# Finding the pressure that gives BiClO (P4/nmm) the wanted change in volume per atom

For BiClO (P4/nmm), the change in volume per atom is to be brought to -5.830 %, within 0.300 %, by varying the pressure. Calculations with PET-OMat-S+D3(BJ) in UPET supply the values. The accessible settings are limited to 2, 4, 6 and 8 GPa.

The search begins at 6 GPa, which gives -7.724 %.

A second point is needed, as the first is too low and says nothing about the trend. At 8 GPa the value is -9.447 %.

A straight line through the last two runs reaches the target at about 3.8 GPa. The nearest available setting is 4 GPa, which gives -5.746 %.

This is within the tolerance, and the search ends.